# Search among crystals of two elements for a crystal with the wanted volume per atom

This search looks for a crystal with a volume per atom of 16.3 Å³, within 0.6 Å³, among 15 crystals of two elements. Each candidate in turn gets a PBEsol calculation in the unnamed plane-wave code. The following table gives the mean atomic mass of the candidates, known before the search.

\begin{tabular}{lr}
\hline
candidate & mean atomic mass (u) \\
\hline
LaBi (rock salt) & 174 \\
Y2Se3 (P-3m1) & 83 \\
FePd (P4/mmm) & 81 \\
Nb2C (Fd-3m) & 66 \\
CdO2 (Pa-3) & 48 \\
Ti3Mo5 (Im-3m) & 78 \\
Al2Se3 (P6\_1) & 58 \\
AlAg3 (Fm-3m) & 88 \\
Al3Ni (P-6m2) & 35 \\
MgHg2 (C2/m) & 142 \\
Mo3Si (Pm-3n) & 79 \\
Mn7Co (Cmmm) & 55 \\
Ga3Pt2 (P-3m1) & 120 \\
WO2 (Pa-3) & 72 \\
LuGe2 (Cmmm) & 107 \\
\hline
\end{tabular}

Among crystals of two elements, a higher mean atomic mass mostly goes with a larger volume per atom, according to earlier results. The search uses this to choose among the candidates. A calculation on Al3Ni opens the search and returns 14.2 Å³. The result lies below the target. We move to a higher mean atomic mass and take CdO2 (48 u), which yields 12.4 Å³. The result for CdO2 moves away from the target, against the rule of thumb, so the mean atomic mass does not decide the outcome alone. The search continues. To bring the result up toward the target, we choose a higher mean atomic mass: WO2 with 72 u, giving 10.1 Å³. For WO2, the rule of thumb fails: the result moves away from the target. The mean atomic mass is therefore only a rough guide, and we keep searching. To bring the result up toward the target, we choose a higher mean atomic mass: LuGe2 with 107 u, giving 19.2 Å³. The last two results suggest, by a linear estimate, a mean atomic mass of about 96 u, so the next candidate is AlAg3 (88 u). Its result is 16.3 Å³. With this result, the crystal matches the target, and the search finishes.